Which of 9 crystals of space group R-3m that contain oxygen comes to a band gap of 2.92 eV, give or take 0.10 eV? To find out, SCAN calculations in GPAW are run for one candidate at a time. The candidates are listed below together with their known mean atomic mass.

```
candidate   mean atomic mass (u)
Li3Ni3RuO8                  28.4
Li3FeNi3O8                  25.4
Zr3SiO8                     35.8
NaCoO2                      28.5
BaHgO2                      92.5
SrCaO2                      39.9
RbKSn2O3                    58.6
Rb2Sn2O3                    65.2
LiNiO2                      24.4
```

The choice is guided by earlier results for crystals of space group R-3m that contain oxygen, in which the mean atomic mass and the band gap mostly rise together.

Starting with RbKSn2O3, the calculation gives 1.35 eV. The value is too low, which points to a higher mean atomic mass. The next choice, BaHgO2 at 92.5 u, yields 2.88 eV. With this the result falls inside the tolerance, which identifies the crystal that was looked for.